Among 10 crystals that contain lithium, we looked for a volume per atom of 34.327 Å³, within 1.000 Å³. The volume per atom was computed with PBEsol in the unnamed code for one candidate at a time. Below, the candidates are listed with their known mean atomic mass.

```
candidate,structure,mean atomic mass (u)
NaLi2TaSe3S,Cm,60.8
Li2ZnSiSe2S2,C2,41.2
Sr6Li2SbAsO12,R-3,42.2
Li3Ag3AsN,P3m1,54.2
Li2CrO4,Cmcm,18.6
Li2In5Ag,I4/mmm,87.0
LiMn2O3,C2/c,27.5
Cs2LiLaBr6,Fm-3m,89.1
LiNbO3,C2/m,29.6
Li3PO4,Pmn2_1,14.5
```

For crystals that contain lithium, earlier results show that the volume per atom is mostly larger where the mean atomic mass is higher. The search made use of this.

For Li3PO4, the first candidate, the volume per atom is 9.645 Å³.

To raise the result, we chose Li2In5Ag, whose mean atomic mass is higher (87.0 u). This gives 20.806 Å³.

The value is too low. The next candidate, Cs2LiLaBr6, has a higher mean atomic mass of 89.1 u and gives 34.664 Å³.

This crystal meets the target of 34.327 Å³, and the search ends.